Which strain along [11-20] under uniaxial stress gives AlGaPN (P3m1) a volume per atom of 15.374 Å³? The tolerance is 0.020 Å³. Runs with PBEsol in VASP settle this. The permitted settings are -2.4, -1.2, 0, +1.2 and +2.4 %. Runs at other settings are not possible.

The first run, at 0 %, gives 15.431 Å³. The result up to now is too high. The relevant fact is that stretching a crystal usually gives it more volume. This points toward −2.4 %. At −2.4 % the value is 15.263 Å³. By a linear estimate, the target lies near −0.8 %. The next run uses −1.2 %, which is nearest. It gives 15.362 Å³. The result matches the target of 15.374 Å³ within the tolerance. The search stops after three runs.